For MnCo2Pd2 (R3m), the biaxial strain in the (0001) plane is sought at which the density equals 10.309 g/cm³ to within 0.030 g/cm³. The density is calculated with PBEsol using VASP 6.6.1. It should be recorded that runs were possible at -2.4, -1.2, 0, +1.2 and +2.4 % and at no other settings.

Starting at 0 %, the calculation yielded 9.998 g/cm³. Given that stretching a crystal usually lowers its density, a value that is too low indicates on which side the next setting should lie. Accordingly, -2.4 % was chosen and gave 10.317 g/cm³.

The result agrees with the target of 10.309 g/cm³ within the tolerance, so no further runs are needed. The search took two runs. For a result of exactly 10.309 g/cm³, interpolation between the runs indicates about -2.34 %.